### Matching a target minimum direct gap within a set of crystals that contain silver

Suppose we need a crystal with a minimum direct gap of 2.12 eV, within 0.05 eV, and we have 9 crystals that contain silver to choose from. The minimum direct gap is calculated with HSEsol in VASP 6.6.1, one candidate at a time. For these calculations we started from crystal structures that had been relaxed with HSE06.

Before calculating anything, we collect the known mean atomic mass of every candidate in a table.

| candidate | structure | mean atomic mass (u) |
|---|---|---|
| InAgSeS | R3m | 83.4 |
| Al2CuAgTe4 | I-42m | 92.0 |
| AlAgTe2 | I-42d | 97.5 |
| AgGaS2 | I-42d | 60.4 |
| AgAsSeS | R3m | 73.5 |
| AgSbSeS | R3m | 85.2 |
| CdCuAgSiTe4 | I-4 | 102.8 |
| AgInTe2 | I-42d | 119.5 |
| ScAgSeS | R3m | 66.0 |

To choose among the candidates, we rely on earlier results for crystals that contain silver. In those, a higher mean atomic mass has mostly been accompanied by a smaller minimum direct gap.

For AlAgTe2, the first candidate, the result is 1.97 eV. The result is too low. Following our rule, we turn to Al2CuAgTe4, which has a lower mean atomic mass of 92.0 u, and obtain 1.40 eV. The rule of thumb did not work for Al2CuAgTe4, whose result lies further from the target. The mean atomic mass is evidently not the whole story, and we keep searching. To bring the value up toward the target, we pick a crystal with a lower mean atomic mass, namely AgAsSeS with 73.5 u. It yields 1.33 eV. With AgAsSeS, the value went the wrong way, so the mean atomic mass cannot be the only thing that counts. The search goes on. To bring the value up toward the target, we pick a crystal with a lower mean atomic mass, namely AgGaS2 with 60.4 u. It yields 2.13 eV. Since this result falls within the tolerance, we have found the crystal that matches 2.12 eV, after four runs.